Adjusting strain along [010] under uniaxial stress to reach a target density in Lu2ScAlO6 (C2/m)

We want the strain along [010] under uniaxial stress at which Lu2ScAlO6 (C2/m) has a density of 7.711 g/cm³, with a tolerance of 0.010 g/cm³. Each run is a PBEsol calculation in the unnamed plane-wave code. Runs can be done at -3, -1.5, 0, +1.5 and +3 %, and at no other setting.

At -3 %, the first run gives 7.954 g/cm³. At this point the result is too high. It is known that stretching a crystal usually lowers its density. Applying this, the next setting is 0 %, and the run gives 7.830 g/cm³. The linear estimate from the last two runs is about +2.9 %. At +3 %, the nearest available setting, the result is 7.705 g/cm³. This result is within the tolerance, and the search ends after three runs.

The following table summarizes every run above, listed in the sequence in which it was done.

| strain (%) | density (g/cm³) |
|---|---|
| -3 | 7.954 |
| 0 | 7.830 |
| 3 | 7.705 |